Adjusting strain along [1-100] under uniaxial stress to reach a target band gap for BN (P6_3/mmc)

This section determines the strain along [1-100] under uniaxial stress for which the band gap of BN (P6_3/mmc) is 5.12 eV within 0.01 eV. All runs use G0W0@PBE in VASP. Before the calculations, the structures were relaxed using rev-vdW-DF2. Runs are available at -3, -2, -1 and 0 % and at no intermediate or further settings.

The run at −2 % is the first and gives 5.15 eV. Too high a value was obtained. With only one run the direction is unknown, so a second one is done at −3 %. It gives 5.17 eV. The last step went in the wrong direction, so the next run is at 0 %, on the other side. It gives 5.08 eV. A linear estimate based on the last two runs gives −1.3 %. This is rounded to the nearest available setting, −1 %, which gives 5.12 eV. This is within the tolerance, so the search ends after four runs.

For reference, the runs described above are collected in the table below in the order in which they were made.

| strain (%) | band gap (eV) |
|---|---|
| −2 | 5.15 |
| −3 | 5.17 |
| 0 | 5.08 |
| −1 | 5.12 |